Out of 11 crystals that contain gallium, which one has a band gap of 0.5 eV, to within 0.1 eV? I calculated the candidates one by one with PBEsol in VASP 6.6.1. Before these calculations, the structures had been relaxed with a different method, LDA.

Each candidate's mean atomic mass is known beforehand and shown below.

```
candidate     structure  mean atomic mass (u)
Sc6GaInN8          Immm                  35.4
La2GaInO6           R-3                  55.8
La2GaBO6          Fm-3m                  45.4
Al3Ga2In3As8         Pm                  72.8
AgGaS2            I-42d                  60.4
AlGa2Sb3           P3m1                  88.6
MgGa2As2           Cmmm                  62.7
GaNi6Si          P4/mmm                  56.2
La2ZnGaAg4         R-3m                 105.6
GaInN2             P3m1                  53.1
InGaZnO4            R3m                  44.8
```

In crystals that contain gallium, the mean atomic mass and band gap have tended to move in opposite directions in earlier results: a higher mean atomic mass mostly means a smaller band gap. That guides the search.

First up is InGaZnO4, and its band gap is 1.3 eV. Since the result is too high, I moved to a crystal with a higher mean atomic mass, namely GaNi6Si (56.2 u), which gives 0.0 eV. Drawing a straight line through the last two points, the target corresponds to a mean atomic mass near 51.8 u. The nearest remaining crystal is GaInN2 (53.1 u), which gives 0.4 eV. With this result the crystal counts as a match for 0.5 eV, and no further candidates need to be checked.